Finding the biaxial strain in the (001) plane that gives PtSnS4 (C2/m) a chosen band gap

At which biaxial strain in the (001) plane does the band gap of PtSnS4 (C2/m) reach 1.200 eV, within 0.005 eV? Calculations with HSE06@PBE in GPAW 26.7.0 answer this. The crystal structures had been relaxed with PBE+D3(BJ) before these calculations. The possible settings are -1.5, 0, +1.5 and +3 %. Values between them were not calculated.

At 0 %, the first result is 1.226 eV. The value is too high. With only one run, the direction is unclear. A run at +3 % gives 1.306 eV. The last two runs define a straight line. It meets the target at about -1.0 %. The next run is at -1.5 %, the nearest setting. The result is 1.199 eV. The result lies within the tolerance. No further runs were needed.